## Finding the share of Ru replaced by Pd that gives AgIrRu2 (Pmmm) a chosen lattice parameter a

The goal here is to find the share of Ru replaced by Pd at which AgIrRu2 (Pmmm) has a lattice parameter a of 2.735 Å, within 0.001 Å. We answer this with MACE-MPA-0, using MACE. The runs can only be made at the following settings: 0, 6.25, 12.5 and 25 %.

We start at 0 %. This gives 2.707 Å. The first run used a setting at one end of the range, and its value came out too low. Only settings on one side remain, so the next run uses 12.5 %. It gives 2.717 Å. Since the last step fell short of the target, we go on to 25 %. The result is 2.735 Å. Since this is close enough to 2.735 Å, the search is complete.